The question is which strain along [100] under uniaxial stress brings the transverse strain of CaCu2O3 (Pmmn) to -0.6 %, within 0.1 %. Calculations with SG4 in VASP answer it. The set of possible settings is limited to -3, -1.5, +1.5 and +3 %.

At -1.5 %, the first result is 0.6 %. The value so far is too high. It is known that a crystal that is stretched in one direction usually shrinks across it. This points to +1.5 %. The run there gave -0.6 %. The value falls inside the tolerance. The search took two runs in all.